### Pressure needed for a chosen volume per atom in ZrHfCrN3 (Imm2)

The volume per atom of ZrHfCrN3 (Imm2) should come to 10.78 Å³, give or take 0.02 Å³. We vary the pressure and compute the volume per atom with SevenNet-l3i5 in SevenNet. The available settings are 0, 2, 4, 6 and 8 GPa. No other settings can be run.

The first run, at 4 GPa, gives 10.86 Å³. The current value is too high, and pressure lowers the volume per atom. We therefore try 8 GPa and get 10.69 Å³. A straight line through the last two points gives about 5.9 GPa. The nearest available setting is 6 GPa. It yields 10.77 Å³. This is within the tolerance, so the search ends.